## Search among crystals of three elements for a specified minimum direct gap

We sought, among 8 crystals of three elements, a crystal with a minimum direct gap of 5.97 eV, within 0.20 eV. The minimum direct gap was calculated for one candidate at a time with B3PW91 in VASP 6.6.1. The crystal structures had previously been relaxed with r2SCAN. The following table gives the known mean atomic mass for every candidate.

| candidate | mean atomic mass (u) |
|---|---|
| GaIn5N6 (P3m1) | 60.7 |
| Ca2SeS (P4/mmm) | 47.8 |
| Zn6SeS5 (P3m1) | 52.6 |
| LaTaO4 (Cmc2_1) | 64.0 |
| Cd6SeS5 (P3m1) | 76.1 |
| Ca3PbF8 (Pm-3m) | 40.0 |
| LiInO2 (I4_1/amd) | 38.4 |
| Ba2SeS (P4/mmm) | 96.4 |

Among crystals of three elements, a higher mean atomic mass has in earlier results mostly gone with a smaller minimum direct gap. The selection of candidates was guided accordingly. Starting with Ca3PbF8, the calculated minimum direct gap is 7.47 eV. This is too high, so a crystal with a higher mean atomic mass was chosen next: GaIn5N6, with a mean atomic mass of 60.7 u. It gives 1.19 eV. From the last two results, a linear estimate gives a mean atomic mass of approximately 44.9 u. Among the candidates not yet calculated, Ca2SeS (47.8 u) is nearest, and its value is 3.60 eV. Although the rule guiding the search, combined with the results of three runs, indicates that the desired crystal should have a mean atomic mass of between 40.0 u and 47.8 u, none of the candidates still to be tried lies in that range, and the search therefore ends here. The value closest to the target of 5.97 eV was 7.47 eV, for Ca3PbF8.